### Effective hole mass across crystals of space group Pmm2 that contain selenium: looking for a match

I want to find which of 8 crystals of space group Pmm2 that contain selenium has an effective hole mass of 0.263 mₑ, within 0.008 mₑ. I calculate the effective hole mass for one candidate at a time with PBEsol in Quantum ESPRESSO. I collected the minimum direct gap of the candidates from earlier calculations:

| candidate | minimum direct gap (eV) |
|---|---|
| MgZnSeS | 1.97 |
| ZrHfSe2O2 | 0.69 |
| SrTiSeO2 | 1.19 |
| Be2Cd4Te5Se | 0.92 |
| ZnCdSeS | 0.89 |
| BeCdSeS | 1.48 |
| Mg2Cd4Te5Se | 1.03 |
| Zn2Cd4Te5Se | 0.62 |

Previous results for crystals of space group Pmm2 that contain selenium link a larger minimum direct gap with a larger effective hole mass in most cases, and I choose the next candidate with that in mind.

Candidate 1 is SrTiSeO2. Result: 0.325 mₑ. That is too high, so next is a crystal with a smaller minimum direct gap: Be2Cd4Te5Se, at 0.92 eV. It gives 0.214 mₑ. By a straight line through the last two points, the target lies at a minimum direct gap of about 1.04 eV. Of the candidates left, Mg2Cd4Te5Se is closest with 1.03 eV. It gives 0.236 mₑ. Stopping the search. By the guiding rule and what I have computed, the minimum direct gap of the crystal I am after should sit between 1.03 eV and 1.19 eV. None of the remaining candidates lies there. Closest so far: Mg2Cd4Te5Se, at 0.236 mₑ.